The aim is to find, among 11 crystals that contain titanium, one with a volume per atom of 13.609 Å³, within 0.300 Å³. Candidates are calculated one by one with MACE-MPA-0 in MACE 0.3.16.

The mean atomic mass is already known for every candidate:

| candidate | structure | mean atomic mass (u) |
|---|---|---|
| Sr4TiNb2PbO12 | P4/mmm | 49 |
| TiV2WO8 | P2/m | 38 |
| Zr2HfTiSi4 | Pm | 65 |
| TiTaSiC | R3m | 67 |
| HfTi2CN2 | Imm2 | 52 |
| ZrTiCr2N4 | Pmm2 | 37 |
| Ti3AlRu4 | Im-3m | 72 |
| TiGeO3 | P4mm | 34 |
| CaTiO3 | P4mm | 27 |
| Zr2Ti2SiGe | P4mm | 63 |
| ZrTi5CrN7 | I4mm | 34 |

The choice draws on earlier results for crystals that contain titanium: there, a higher mean atomic mass usually comes with a larger volume per atom.

First calculated is Ti3AlRu4: 14.290 Å³. The value exceeds the target, which points to a lower mean atomic mass. TiTaSiC, with 67 u, gives 13.530 Å³. The search ends here. This crystal meets the target of 13.609 Å³.